At which share of Sr replaced by Ca does SrPb3 (Cu3Au type) reach a density of 8.988 g/cm³, within 0.007 g/cm³? PBE calculations in Quantum ESPRESSO answer this. Runs can be made at 0, 25, 50, 75 and 100 % only.

First, at 75 %, the result is 9.017 g/cm³. Too high, but which way to go is not yet known. At 50 %: 9.051 g/cm³.

A straight line through the last two runs reaches the target near 96 %. The nearest available setting, 100 %, gives 8.986 g/cm³. The result is close enough to 8.988 g/cm³, so the search is complete after three runs.